To find which of 10 sheets that contain selenium has an electron affinity of 3.460 eV within 0.070 eV, I calculated the electron affinity for one candidate at a time with PBE in CP2K. The band gap of every candidate is available from previous calculations, listed below.

| candidate | band gap (eV) |
|---|---|
| GeSnSb4Se8 | 0.387 |
| W3Te2Se4 | 1.348 |
| ZrHfSeS3 | 0.863 |
| TaReSe4 | 1.117 |
| Hf3TeSe2S3 | 0.704 |
| GeSn3TeSe2S | 1.083 |
| Zr2HfSe6 | 0.552 |
| Hf6Te5SeS6 | 0.501 |
| ZrPtSe4 | 0.248 |
| NbSeSI2 | 1.396 |

Earlier results for sheets that contain selenium show that those with a larger band gap mostly have a smaller electron affinity. That is a useful guide when choosing the next candidate.

First up is Hf6Te5SeS6, with an electron affinity of 4.941 eV.

We are above the target, so I chose W3Te2Se4, which has a larger band gap (1.348 eV). The calculation gives 3.482 eV.

So this crystal is the one, found after two runs.